We have 8 crystals of space group Imm2 and want one whose refractive index is 2.45, give or take 0.03. We calculate the refractive index for one candidate after another with PBE in the unnamed plane-wave code.

From earlier calculations we already have the band gap of each candidate, and we put them in a table.

| candidate | band gap (eV) |
|---|---|
| Al2InAs2P | 1.305 |
| Zr3Si3N8 | 0.981 |
| Al3As2P | 1.477 |
| Si3Ge3N8 | 2.106 |
| K2NaLiAu4S4 | 2.131 |
| YScGaN3 | 0.990 |
| Hf3Si3N8 | 1.278 |
| YScInN3 | 1.198 |

For crystals of space group Imm2, earlier results tell us something useful: when the band gap is larger, the refractive index is mostly lower. So we let the band gap steer the search.

We start with YScGaN3, and its refractive index comes out at 3.15. Since we're above the target, we try Si3Ge3N8, with its larger band gap of 2.106 eV. It gives 2.47. This crystal fits 2.45, and the search ends here after two runs.